Finding a target maximum atomic spin moment among crystals of space group P2/m

This section records a search among 10 crystals of space group P2/m for one with a maximum atomic spin moment of 2.93 μB, within 0.10 μB. Each candidate was calculated in turn with rVV10 in the unnamed code.

Earlier calculations give the density of states near the Fermi level of all candidates, as listed below.

| candidate | DOS within 0.2 eV of the Fermi level (states/eV per atom) |
|---|---|
| FePtH4O4 | 0.27 |
| VSnAs2Cl2 | 0.56 |
| HfMoTe2Se2 | 0.60 |
| TiVTe4 | 0.58 |
| PtMoSe4 | 0.64 |
| IrMoSe4 | 0.70 |
| CrCuBr4 | 0.47 |
| ZrMoSe4 | 0.61 |
| VPtTe4 | 0.62 |
| CrPtS4 | 0.46 |

For crystals of space group P2/m, earlier results indicate that a higher density of states near the Fermi level mostly goes with a smaller value of maximum atomic spin moment, and I chose the candidates with this in mind.

For the first candidate, ZrMoSe4, the maximum atomic spin moment is 0.47 μB. Too low, so I looked for a lower density of states near the Fermi level and took FePtH4O4 (0.27 states/eV per atom). The result is 3.37 μB. Since the result is too high, the next candidate has a higher density of states near the Fermi level. I chose CrCuBr4 (0.47 states/eV per atom), which gives 2.87 μB. I therefore take this crystal as the answer to the search, after three runs in total.